## Screening films with (111) faces by work function

Here the search runs over crystals, not settings: 14 films with (111) faces, each calculated in turn with PBE in SIESTA, until one has a work function of 3.860 eV within 0.100 eV.

Each candidate's mean nearest-neighbour distance is known from earlier calculations and is shown below.

| candidate | crystal structure | film | mean nearest-neighbour distance (Å) |
|---|---|---|---|
| Ru(111) | fcc | 4.4 Å | 2.55 |
| Al(111) | fcc | 16.2 Å | 2.85 |
| Cu3Ag2(111) | – | 10 Å, Ag at the surface | 2.52 |
| Ti4Ta2Ni3(111) | – | 10 Å, Ta at the surface | 2.50 |
| In2Pt(111) | antifluorite | 14.9 Å | 2.81 |
| PdPt3(111) | Cu3Au type | 6.9 Å | 2.77 |
| Sr3Ca(111) | – | 14 Å, Ca at the surface | 3.95 |
| NiCu3(111) | Cu3Au type | 8.2 Å | 2.50 |
| Y2In3Tl3(111) | – | 11 Å, Tl at the surface | 3.23 |
| Ir(111) | fcc | 6.7 Å | 2.68 |
| AlCu3(111) | – | 8 Å, Al at the surface | 2.59 |
| Sr6CaLa(111) | – | 14 Å, La at the surface | 3.88 |
| NiSi2(111) | fluorite | 6.3 Å | 2.34 |
| Mg3Sc(111) | Cu3Au type | 7.8 Å | 3.14 |

Earlier results show a rule for films with (111) faces: if the mean nearest-neighbour distance is larger, the work function is mostly smaller. The choice follows this rule.

First comes NiCu3(111): 4.719 eV. Since the value is too high, the next candidate has a larger mean nearest-neighbour distance: In2Pt(111) with 2.81 Å, giving 3.896 eV. So this is the crystal we wanted, found after two runs.